**Finding a target minimum direct gap among crystals that contain germanium**

We search among 15 crystals that contain germanium for one whose minimum direct gap equals 1.37 eV to within 0.09 eV. Each candidate is calculated in turn, using LAK in VASP. The structures used here were not relaxed with the same method but had been relaxed beforehand with rev-vdW-DF2.

For each candidate, the mean atomic mass is known in advance, as shown in the following table.

```
candidate	mean atomic mass (u)
Zn3GeO4 (R3m)	41.60
GeSnSe2S2 (P3m1)	68.90
GeBi2Te3Se (R3m)	136.05
ZrGeSn2Se4S4 (P3m1)	70.45
GeBi2Sb2Te7 (P3m1)	135.61
ZnGeO2 (P4mm)	42.50
GeSnO2 (P4/nmm)	55.83
In2GeBi2Se7 (P-3m1)	106.09
GePbO2 (P4mm)	77.96
GeS (R3m)	52.34
Ge4SnTe4Se (R3m)	99.86
Ti2GePbO6 (P4mm)	47.16
InGe2BiTe5 (P3m1)	123.01
GeSb2S4 (R3m)	63.48
Ge3SnS4 (Pm)	58.10
```

The choice of candidates is guided by what earlier results show for crystals that contain germanium, namely that those with a higher mean atomic mass mostly have a smaller minimum direct gap. The search begins with GeBi2Sb2Te7, which yields 0.32 eV. That result is too low, so a crystal with a lower mean atomic mass comes next: Ge4SnTe4Se, whose mean atomic mass is 99.86 u. It gives 0.64 eV. The result falls short of the target. We therefore choose GeSnSe2S2, with its lower mean atomic mass of 68.90 u, and the calculation gives 0.69 eV. Being below the target, the result points toward a lower mean atomic mass, so we calculate Zn3GeO4 (41.60 u) and find 1.43 eV. This is within the tolerance around the target of 1.37 eV, so the crystal sought has been found.